This memo reports a search for the biaxial strain in its plane at which B2PN (single layer) has a maximum zone-centre phonon frequency without LO shift of 1122.5 cm⁻¹, to within 10.0 cm⁻¹. All runs use PBEsol in Quantum ESPRESSO. Only the following settings can be checked: -3, -1.5, 0, +1.5 and +3 %.

A first calculation at 0 % returns 1249.2 cm⁻¹. Too high. With only one point the direction is unclear, so -1.5 % was tried next, giving 1318.5 cm⁻¹. Drawing a straight line through the last two results puts the target near +2.7 %. At +3 %, the nearest setting available, the result is 1123.3 cm⁻¹. Since this is within tolerance, the search ends after three runs.